## IrSn4 (Ccce): finding the biaxial strain in the (001) plane that gives a chosen mean nearest-neighbour distance

For IrSn4 (Ccce), the mean nearest-neighbour distance depends on the biaxial strain in the (001) plane. Runs with r2SCAN in VASP 6.6.1 are used to find where it equals 2.7516 Å, within 0.0010 Å. Calculations can be run only at the settings -1.5, -0.75, 0, +0.75 and +1.5 %.

At +0.75 %, the calculation yields 2.7667 Å. The current value is too high. Since stretching a crystal usually moves its atoms apart, the setting should move accordingly. The next run uses -0.75 %. Its value is 2.7510 Å.

This value is close enough to the target of 2.7516 Å. No further run is needed. By interpolation, a value of precisely 2.7516 Å corresponds to about -0.693 %.